The aim is to find, among 13 crystals of space group R3 that contain germanium, one with a maximum zone-centre phonon frequency without LO shift of 394.0 cm⁻¹, to within 20.0 cm⁻¹. The maximum zone-centre phonon frequency without LO shift is calculated with PET-MAD-S 1.6 in UPET, one candidate at a time.

Listed below is the mean atomic mass of each candidate, known beforehand.

| candidate | mean atomic mass (u) |
|---|---|
| GePb6C5 | 115 |
| Ru4SiGe3 | 81 |
| MgCdGe2O6 | 38 |
| Cd2WGeO6 | 58 |
| Ru4GeSn3 | 104 |
| Ru4Si3Ge | 70 |
| Ge7Te6Se | 97 |
| Hf3Ge3N8 | 62 |
| Ta3V3GaGe | 105 |
| Si3Ge3N8 | 30 |
| Li2WGeSe6 | 74 |
| Cd2SiGeO6 | 42 |
| Li2WGeTe6 | 104 |

For crystals of space group R3 that contain germanium, earlier data link a higher mean atomic mass to a lower maximum zone-centre phonon frequency without LO shift in most cases, and this steers the selection.

A first calculation, for Li2WGeSe6, gives 277.2 cm⁻¹.

As the value is below the target, Cd2WGeO6 is chosen next for its lower mean atomic mass of 58 u. It yields 753.6 cm⁻¹.

Drawing a straight line through the last two points gives a mean atomic mass of roughly 70 u. Nearest among the rest is Ru4Si3Ge (70 u), yielding 399.6 cm⁻¹.

The search ends with this crystal, which meets the target after three runs.